We want a crystal with a band gap of 8.42 eV, within 0.20 eV, from a list of 14 crystals that contain calcium. Method: HSEsol, program: unnamed code, one candidate per run. The crystal structures were relaxed beforehand with PBEsol.

Here is the mean atomic mass for every candidate, known before the search:

| candidate | structure | mean atomic mass (u) |
|---|---|---|
| CaCo2Si2 | I4/mmm | 42.8 |
| CaCdSnH2 | P3m1 | 54.6 |
| BaCaSn2O6 | P4/mmm | 51.1 |
| Ba2Ca3As2O2 | I4/mmm | 64.1 |
| SrCaTi2O6 | Fm-3m | 31.9 |
| CaPCN | R3m | 24.3 |
| CaTiO3 | R-3 | 27.2 |
| CaCoNiGe2 | I-4m2 | 60.6 |
| CaF2 | Pmc2_1 | 26.0 |
| Ca3TaO4 | Pm-3m | 45.6 |
| CaRuO3 | Imma | 37.8 |
| Ca5Zn2O7 | C2/m | 31.7 |
| CaFeSO | P6_3mc | 36.0 |
| BaCaZr2O6 | P4/mmm | 45.6 |

In earlier results for crystals that contain calcium, those with a higher mean atomic mass mostly showed a smaller band gap. So we lean on the mean atomic mass when choosing.

BaCaZr2O6 goes first and gives 4.73 eV. That falls short. Trying a lower mean atomic mass with CaF2 (26.0 u) gives 8.54 eV. That matches 8.42 eV within the tolerance, so this is our crystal.